A crystal with the target defect formation energy among carbon interstitials in crystals that contain oxygen

Which of 8 carbon interstitials in crystals that contain oxygen has a defect formation energy of 3.468 eV, within 0.200 eV? To answer this, I calculated the defect formation energy of one candidate after another with PBEsol in VASP 6.6.1.

For reference, the candidates and their maximum shift of a host atom, known from earlier calculations, are:

| candidate | crystal structure | defect | max. shift of a host atom (Å) |
|---|---|---|---|
| Hf2CO | R-3m | C interstitial, cell of 29 atoms | 2.0 |
| SiO2 | P4_2/mnm | C interstitial, cell of 25 atoms | 0.8 |
| RuO2 | P4_2/mnm | C interstitial, cell of 25 atoms | 1.3 |
| Ta2O5 | Cmmm | C interstitial, cell of 29 atoms | 0.7 |
| MgCO3 | R-3c | C interstitial, cell of 31 atoms | 0.7 |
| Ba3Mo2O7 | I4/mmm | C interstitial, cell of 25 atoms | 0.2 |
| ZnCO3 | R-3c | C interstitial, cell of 41 atoms | 0.7 |
| Sr2TiNbO6 | P4/mmm | C interstitial, cell of 31 atoms | 0.8 |

To choose among the candidates, I relied on earlier results for carbon interstitials in crystals that contain oxygen: in these, the defect formation energy is mostly lower where the maximum shift of a host atom is larger. The first candidate is the C interstitial in Sr2TiNbO6, whose defect formation energy comes out as 4.337 eV. The value is above the target. Moving to a larger maximum shift of a host atom, I calculated the C interstitial in RuO2, whose maximum shift of a host atom is 1.3 Å, and found 3.368 eV. That is within the tolerance of the target, and I stopped the search at this crystal.